This section searches 10 crystals that contain zirconium for a minimum direct gap of 1.02 eV within 0.10 eV, calculating one candidate after another with HSE06 in VASP. All calculations use structures previously relaxed with r2SCAN. Values of mean atomic mass, already known for all candidates, are as follows.

| candidate | mean atomic mass (u) |
|---|---|
| ZrS2 (I4_1/amd) | 52 |
| ZrGeO4 (P2_1/c) | 38 |
| BaZrSe3 (Pnma) | 93 |
| ZrHfSi2O8 (Pmmm) | 38 |
| ZrTi2Pb3O9 (Pm) | 64 |
| BaZrS3 (Pnma) | 65 |
| BaZrTe3 (Pnma) | 122 |
| ZrHf3O8 (Pmmm) | 63 |
| Zr3TiO8 (Pmm2) | 37 |
| ZrSiGe2O6 (Pmm2) | 36 |

For crystals that contain zirconium, earlier results indicate that the minimum direct gap is mostly smaller where the mean atomic mass is higher. The search uses this as a guide.

ZrHf3O8 is calculated first. Its minimum direct gap is 5.11 eV.

The result exceeds the target. The next candidate has a higher mean atomic mass: BaZrTe3 (122 u), giving 0.36 eV.

The result falls short of the target. The next candidate has a lower mean atomic mass: BaZrSe3 (93 u), giving 1.05 eV.

The tolerance is met, and this crystal is the one looked for. The search took three runs.